The search covers 10 films with (11-20) faces that contain chlorine and seeks an ionisation energy of 7.6 eV, within 0.2 eV, using PBEsol in the unnamed plane-wave code for one candidate after another.

Earlier calculations provide the band gap of every candidate. The table shows these values.

| candidate | crystal structure | film | band gap (eV) |
|---|---|---|---|
| CdHClO(11-20) | P6_3mc | 5.5 Å | 2.881 |
| Ca2BrCl3(11-20) | P-6m2 | 9.4 Å | 4.150 |
| NaLiCl2(11-20) | R-3m | 9.4 Å | 4.659 |
| Li2BrCl(11-20) | P3m1 | 4.0 Å | 5.543 |
| KClO3(11-20) | R3m | 14.3 Å | 5.161 |
| Ca2NCl(11-20) | R-3m | 5.4 Å | 0.668 |
| Mg2BrCl3(11-20) | P-6m2 | 8.6 Å | 3.129 |
| Cs2TiBr3Cl3(11-20) | R3m | 14.8 Å | 1.700 |
| LiCuBrCl(11-20) | P3m1 | 5.8 Å | 2.526 |
| Li5NCl2(11-20) | R-3m | 5.4 Å | 1.624 |

Among films with (11-20) faces that contain chlorine, a larger band gap mostly goes with a higher ionisation energy, according to earlier results. The search uses this to choose candidates.

1. Starting with Ca2BrCl3(11-20), the search obtains 6.2 eV.
2. The value is too low, so Li2BrCl(11-20), with a larger band gap of 5.543 eV, comes next and gives 7.5 eV.

This matches the target of 7.6 eV, and the search ends after two runs.